We sought, among 10 crystals of space group P-6m2 that contain arsenic, a crystal with a density of 8.452 g/cm³, within 0.080 g/cm³. The density was calculated for one candidate at a time with PBEsol in Quantum ESPRESSO.

For all candidates, the mean atomic mass is available beforehand, as listed below.

| candidate | mean atomic mass (u) |
|---|---|
| CsSr2AsCl2 | 76 |
| BaAuAs | 136 |
| V4AsC2Cl | 42 |
| Mg2MoAs2F | 52 |
| BaCuAs | 92 |
| Cd2AsI | 107 |
| La2Be3As4 | 67 |
| Cd2AsBr | 95 |
| Zn4CuAs3 | 69 |
| Cd2AsCl | 84 |

For crystals of space group P-6m2 that contain arsenic, earlier calculations indicate that the density is mostly higher where the mean atomic mass is higher. This relation informed the order in which candidates were examined.

1. The first calculation, for Cd2AsCl, yields a density of 5.935 g/cm³.
2. Since the result is too low, a candidate with a higher mean atomic mass was selected, namely BaAuAs (136 u), which gives 8.475 g/cm³.

The search thus ends with this crystal, whose value agrees with the target of 8.452 g/cm³ within the tolerance.